### Thickness of a film with (100) faces as a means to set the mean nearest-neighbour distance of CuAsS (Pnma)

The question is at which thickness of a film with (100) faces the mean nearest-neighbour distance of CuAsS (Pnma) reaches 2.2339 Å, within 0.0010 Å. Calculations with LDA in GPAW answer it. The calculations cover only the settings 5.6, 11.2, 16.8 and 22.3 Å.

The first run, at 16.8 Å, gives 2.2293 Å.

The value is too low. The direction is not yet known. A second run at 11.2 Å gives 2.2210 Å.

The last step went the wrong way. The next run is at 22.3 Å, on the other side. It gives 2.2335 Å.

This meets the target of 2.2339 Å within the tolerance. The search is complete.